# Crystals of space group I4/mmm: screening by mean nearest-neighbour distance

The mean nearest-neighbour distance of 12 crystals of space group I4/mmm is calculated one candidate at a time, with PET-OMat-S in UPET 0.3.1, until one comes within 0.020 Å of 2.186 Å. For each candidate, the mean atomic mass is known in advance. The values are:

```
candidate,mean atomic mass (u)
Pt5Rh3,160.52
Fe14CoNiN4,47.77
Ti3Ga,53.33
Zr2W3N5,80.40
AlCo2Ni,50.89
PrNi2Sb2,100.36
NiW2,142.12
ZrFe2Ge2,69.63
Co2NiPtSi8,49.69
NbAs2,80.92
TaNi2,99.45
HoRu2Sn2,120.90
```

The choice was guided by a trend found in earlier results for crystals of space group I4/mmm: where the mean atomic mass is higher, the mean nearest-neighbour distance is mostly larger as well. The first candidate is NiW2, with a calculated mean nearest-neighbour distance of 2.671 Å. The result lies above the target, so Zr2W3N5, whose mean atomic mass is lower at 80.40 u, is calculated next. It yields 2.189 Å. As the result lies within the tolerance, the search ended with this crystal.